The question is at which strain along [0001] under uniaxial stress the transverse strain of InAg2Sn (P-6m2) reaches 0.323 %, within 0.060 %. I answer it with PBE calculations in the unnamed code. Only the following settings can be run: -1.5, -0.75, +0.75 and +1.5 %.

At +1.5 % the result is -0.533 %. The value so far is too low. Since a crystal that is stretched in one direction usually shrinks across it, I moved to +0.75 %, which gave -0.296 %. The straight line through the last two results meets the target at about -1.21 %. At -1.5 %, the closest setting, the result is 0.719 %. A linear estimate from the last two points puts the target near -0.62 %. I ran the closest setting, -0.75 %, and got 0.346 %. This value is acceptable, and I stopped the search.